We look for the pressure at which ZrSnPb2O6 (Amm2) has a lattice parameter c of 5.882 Å, within 0.007 Å, using r2SCAN in VASP. Only the settings 0, 3, 6 and 9 GPa are available for runs.

The first run, at 0 GPa, gives 5.937 Å. So far the result is too high, and pressure usually shortens the lattice parameters. That points to 3 GPa as the next setting. It gives 5.883 Å. This meets the target of 5.882 Å within the tolerance, so no further runs are needed. In total the search took two runs.